Sought: the share of Nb replaced by Ta that gives Nb2O5 (C2/c) a mean nearest-neighbour distance of 1.870 Å ± 0.002 Å. Method: PBEsol. Program: the unnamed code. Calculations are available only at 0, 25, 50, 75 and 100 %.

An initial calculation at 50 % gives 1.878 Å.

The result lies above the target. To find out which way the value moves, a run at 25 % is made, giving 1.869 Å. This satisfies the tolerance for the target value 1.870 Å, and the search ends after two runs.